# Searching crystals of space group P4mm for a chosen minimum direct gap

We look for a crystal among 11 crystals of space group P4mm with a minimum direct gap of 2.6 eV. A deviation of up to 0.1 eV is accepted. Each candidate is calculated separately with VASP at the r2SCAN+rVV10 level. Earlier calculations give the volume per atom of each candidate. The table below lists them.

| candidate | volume per atom (Å³) |
|---|---|
| MgSnO2 | 17.24 |
| BaSrTi2O6 | 12.31 |
| CdPbO2 | 17.11 |
| SrTiO3 | 11.91 |
| Bi2BrClO2 | 19.74 |
| Na2Cu2TeSe | 20.25 |
| ZnCdPb2O4 | 15.91 |
| MgSnS2 | 24.60 |
| ZnPb3O4 | 17.91 |
| MgGeO3 | 11.21 |
| MgSnSe2 | 27.52 |

In earlier results for crystals of space group P4mm, candidates whose volume per atom is larger mostly have a minimum direct gap that is smaller. We rely on this when choosing.

The first candidate is MgSnO2. Its minimum direct gap comes out as 2.4 eV. Since the value is too low, we look for a smaller volume per atom. ZnCdPb2O4 has 15.91 Å³. It gives 1.9 eV. ZnCdPb2O4 went the wrong way. The volume per atom alone does not decide the outcome. Since the value is too low, we look for a smaller volume per atom. MgGeO3 has 11.21 Å³. It gives 3.2 eV. A linear estimate from the last two points suggests a volume per atom near 13.38 Å³. The closest remaining crystal is BaSrTi2O6, at 12.31 Å³. The result is 2.6 eV. This is the crystal the search was after. It took four runs to find it.